# Matching a target formation energy within crystals that contain molybdenum

Using PBE+D3(BJ) in VASP, we calculate the formation energy of 12 crystals that contain molybdenum one by one until one comes within 0.03 eV/atom of -0.38 eV/atom.

For each candidate, the mean nearest-neighbour distance is already known from earlier calculations:

| candidate | structure | mean nearest-neighbour distance (Å) |
|---|---|---|
| ReMoSe4 | P-6m2 | 2.5269 |
| Mo2Se3S | P-6m2 | 2.4864 |
| HfWMo2Te8 | Pm | 2.7551 |
| MoS2 | P6_3/mmc | 2.3986 |
| VMo3S8 | P-6m2 | 2.3841 |
| MoSnSe2S2 | Cm | 2.4951 |
| Ti2ReMoS8 | Pmm2 | 2.3883 |
| VMoTe2S2 | P3m1 | 2.4850 |
| ReMo3Se2S6 | Cm | 2.4129 |
| VW2MoS8 | P3m1 | 2.3884 |
| Ta2WMoS8 | Cm | 2.4213 |
| VMoS4 | Pmmn | 2.3496 |

Earlier results for crystals that contain molybdenum show that those with a larger mean nearest-neighbour distance mostly have a higher formation energy. We use that to pick the next candidate.

The first candidate, MoS2, gives -1.01 eV/atom. That is too low. The next candidate, HfWMo2Te8, has a larger mean nearest-neighbour distance (2.7551 Å) and gives -0.28 eV/atom. That is too high. The next candidate, MoSnSe2S2, has a smaller mean nearest-neighbour distance (2.4951 Å) and gives -0.37 eV/atom. So this crystal matches within the tolerance, and the search stops here.